Among 11 crystals of space group C2/c, one with a formation energy within 0.070 eV/atom of -0.353 eV/atom is sought. Calculations are performed with PBE in Quantum ESPRESSO 7.5 for a single candidate at a time. For each candidate, the mean nearest-neighbour distance is available from earlier calculations. The values are as follows.

```
candidate	mean nearest-neighbour distance (Å)
MoP4	2.25
BaC2	1.83
LiAuO2	2.00
Zn3P2O8	1.64
Li2PbO2	1.91
Zn3Sb2O8	1.91
LiAuSe2	2.54
TiSi2O6	1.66
Na4B2O5	1.74
Zn3As2O8	1.77
YMn2O4	2.02
```

Among crystals of space group C2/c, a larger mean nearest-neighbour distance has in earlier results mostly gone with a higher formation energy, and the selection is guided accordingly.

For Zn3As2O8, the first candidate, the formation energy comes out as -1.299 eV/atom.

Since the result is too low, the search moves to a larger mean nearest-neighbour distance. The candidate LiAuO2, whose mean nearest-neighbour distance is 2.00 Å, gives -0.875 eV/atom.

Drawing a straight line through the two most recent results, one expects the target at a mean nearest-neighbour distance of roughly 2.28 Å. Among those left, MoP4 (2.25 Å) is nearest, and its result is -0.363 eV/atom.

Accordingly, this is the crystal sought, and the search is concluded.